**Target band gap for ZrSiO4 (I4_1/amd): a search over biaxial strain in the (110) plane**

The aim of this search is to find the biaxial strain in the (110) plane at which the band gap of ZrSiO4 (I4_1/amd) reaches 4.42 eV, within 0.02 eV. Each setting is checked by a calculation with AM05 in Quantum ESPRESSO 7.5. These calculations start from structures relaxed in a preceding step with r2SCAN. Calculations are limited to a fixed set of settings, namely 0, +1.5, +3 and +4.5 %.

The first run, at 0 %, gives 4.63 eV. With the starting setting at the edge of what is available and its result above the target, the search can only proceed in one direction. It moves to +3 %, where the calculation returns 4.41 eV. This meets the target within the allowed tolerance, and the search ends with two runs in total.